# Share of S replaced by Se as a control parameter for the mean nearest-neighbour distance of CsHSO4 (P2_1/c)

Calculations at the PBEsol level with VASP 6.6.1 were used to find the share of S replaced by Se for which the mean nearest-neighbour distance of CsHSO4 (P2_1/c) equals 1.6055 Å to within 0.0030 Å. The available settings are restricted to 0, 25, 50, 75 and 100 %.

The search was started at 0 %, where 1.5701 Å was found.

The first run was performed at an end of the range of settings and fell short of the target. The remaining candidates therefore lay on one side only, and the calculation was repeated with 50 %, giving 1.6041 Å. The condition is fulfilled at 50 %, where 1.6041 Å was found. In total, two runs were required.